Suppose we need a crystal with a density of 3.16 g/cm³, within 0.20 g/cm³, from a set of 15 crystals of space group Cm. Calculations with MACE-MPA-0 in MACE are done for one candidate after another. We already know the mean atomic mass of every candidate, as the table below shows.

\begin{tabular}{lr}
\hline
candidate & mean atomic mass (u) \\
\hline
Lu3GaO6 & 69.06 \\
Al2Ga2As3P & 56.14 \\
Al3BN4 & 18.47 \\
AlGa2InP3N & 48.52 \\
Zn3Sn2Se4S & 78.15 \\
AlGa5AsP5 & 50.45 \\
TiVO4 & 27.13 \\
AlFe3Co & 50.69 \\
Y2Sc3Al3N8 & 31.61 \\
Zn3CdHg2O6 & 67.14 \\
YAl3P2N2 & 32.48 \\
Y3TiO6 & 41.06 \\
Si2Ge4Sn3C & 71.48 \\
VMo2Si5Ge & 50.66 \\
HfCdO3 & 67.78 \\
\hline
\end{tabular}

Earlier results for crystals of space group Cm show that those with a higher mean atomic mass mostly have a higher density. This guides the choice of the next candidate.

A first calculation for Y3TiO6 yields a density of 4.78 g/cm³. The value lies above the target, so the next candidate should have a lower mean atomic mass. We choose TiVO4 (27.13 u) and obtain 3.69 g/cm³. Joining the two most recent results by a straight line, the target should lie at a mean atomic mass of roughly 20.36 u. We therefore try Al3BN4 (18.47 u) and obtain 3.24 g/cm³. It matches the target of 3.16 g/cm³, and the search stops with this crystal.